# Screening mean nearest-neighbour distances of crystals that contain sulfur

This entry looks for a mean nearest-neighbour distance of 3.0614 Å, to within 0.0300 Å, among 11 crystals that contain sulfur, calculating one candidate at a time with r2SCAN in VASP.

For guidance, the table gives the known mean atomic mass of every candidate.

```
candidate      structure  mean atomic mass (u)
Cs2Y2Hg2Se3S3         Cm                  98.2
YNbCS                R3m                  56.5
Cd4Te3S            Pm-3m                 108.1
Sr2PdS3             Immm                  63.0
ScCuS2             I-42d                  43.2
Mg2SeS            P4/nmm                  39.9
Cs3AgS          P6_3/mmc                 107.7
Hf2CS           P6_3/mmc                 100.3
PbS               P6_3mc                 119.6
CaCo2S4           spinel                  40.9
Pb4TeSeS2           P2/m                 137.4
```

Among crystals that contain sulfur, a higher mean atomic mass has mostly gone with a larger mean nearest-neighbour distance in earlier results, so the choice is made with that in mind.

The search starts with ScCuS2, whose mean nearest-neighbour distance comes out at 2.3554 Å. Since this falls short, a candidate with a higher mean atomic mass is chosen: Cd4Te3S (108.1 u), which returns 2.9759 Å. The linear estimate from the last two results is a mean atomic mass of about 117.0 u. Of the crystals left, PbS, at 119.6 u, is nearest, and it gives 2.8359 Å. PbS moves the value away from the target, contrary to the rule of thumb. The mean atomic mass alone does not decide the outcome, so the search continues. With the value too low, Pb4TeSeS2 comes next for its higher mean atomic mass of 137.4 u, and it gives 3.0503 Å. This is the crystal we were looking for, so the search stops here.